The task is to find the biaxial strain in the (0001) plane at which SiPb5C2 (P3m1) has a volume per atom of 23.132 Å³, within 0.040 Å³, using PBEsol calculations in the unnamed plane-wave code. Runs are possible at -1.5, -0.75, 0, +0.75 and +1.5 %, and at no other settings.

The first run, at 0 %, gives 22.630 Å³.

The result so far is too low, and physics points the way: stretching a crystal usually gives it more volume. Moving accordingly to +1.5 % gives 23.157 Å³.

That is within the tolerance, so the search ends after two runs.

For exactly 23.132 Å³, interpolation between the runs gives a setting of about +1.429 %.